The task was to determine the strain along [001] under uniaxial stress that brings the minimum direct gap of AlIn5P6 (Cm) to 1.320 eV within 0.009 eV. I used r2SCAN in VASP 6.6.1 for this. Only the settings -1.5, 0, +1.5 and +3 % can be run, and no values in between.

I began at 0 %, which gave 1.390 eV.

This value is too high. As one run does not show which way to go, I tried +3 % next, which gave 1.253 eV.

A linear estimate based on the last two runs gives about +1.5 %, so I took the nearest available setting, +1.5 %. It gave 1.325 eV.

With this result the target is met within the tolerance, after three runs.